This entry searches 13 bromine-doped crystals for a maximum gap near the Fermi level of 1.141 eV, allowing a deviation of 0.100 eV. Each candidate is calculated separately with r2SCAN+D3(BJ)-ATM in the unnamed code. The distance to the site's neighbours of each candidate, known from earlier calculations, is listed in the table below.

| candidate | crystal structure | defect | mean distance to neighbours (Å) |
|---|---|---|---|
| AlCdBiTe | R3m | Br-doped, cell of 28 atoms | 2.909 |
| In2Si2O7 | C2/m | Br-doped, cell of 44 atoms | 2.255 |
| Mo2Te3Se | P3m1 | Br-doped, cell of 24 atoms | 2.660 |
| La2O3 | P-3m1 | Br-doped, cell of 45 atoms | 2.831 |
| ZrTiSe2S2 | P3m1 | Br-doped, cell of 24 atoms | 2.715 |
| BaZrO3 | cubic perovskite | Br-doped, cell of 40 atoms | 2.514 |
| Zr3Se4S2 | R3 | Br-doped, cell of 36 atoms | 2.846 |
| As2Te3 | R-3m | Br-doped, cell of 35 atoms | 3.136 |
| CdCu2GeS4 | Pmn2_1 | Br-doped, cell of 32 atoms | 2.650 |
| MoSeS | R3m | Br-doped, −3% biaxial strain in the (0001) plane, cell of 36 atoms | 2.589 |
| Sb2Te2Se | R-3m | Br-doped, cell of 35 atoms | 3.110 |
| SiO2 | I-42d | Br-doped, cell of 24 atoms | 2.420 |
| AlN | wurtzite | Br-doped, cell of 72 atoms | 2.446 |

The choice follows a trend seen in earlier results for bromine-doped crystals, in which a larger distance to the site's neighbours mostly goes with a smaller maximum gap near the Fermi level. Br-doped Mo2Te3Se is calculated first and gives 0.563 eV. As the result falls short of the target, the next candidate should have a smaller distance to the site's neighbours. Br-doped MoSeS, with 2.589 Å, gives 1.144 eV. Its value lies within the tolerance, and this crystal is accordingly the one that was sought. The search required two runs.